Target: a minimum direct gap of 3.18 eV, within 0.09 eV. Candidates: 8 crystals that contain magnesium. I calculate them one by one with PW91, in GPAW. All structures had been relaxed with LDA first.

The mean atomic mass of each candidate is already known:

| candidate | mean atomic mass (u) |
|---|---|
| Mg2SeS (R3m) | 39.9 |
| Mg3Cd4HgSe8 (Pm) | 84.7 |
| MgZn4CdO6 (R3) | 41.2 |
| Sr2MgWO6 (I4/m) | 47.9 |
| MgGa2O4 (spinel) | 32.5 |
| MgZnSe2 (R3m) | 61.9 |
| Mg3Cd4HgS8 (Pm) | 61.2 |
| Mg3Cd4HgTe8 (Pm) | 109.0 |

Earlier results for crystals that contain magnesium show that those with a higher mean atomic mass mostly have a smaller minimum direct gap. I use this to choose candidates.

1. Starting with MgGa2O4: 3.70 eV.
2. Too high. Moving to a higher mean atomic mass, the next choice is Sr2MgWO6 (47.9 u), which yields 3.14 eV.

The search ends with Sr2MgWO6: 3.14 eV.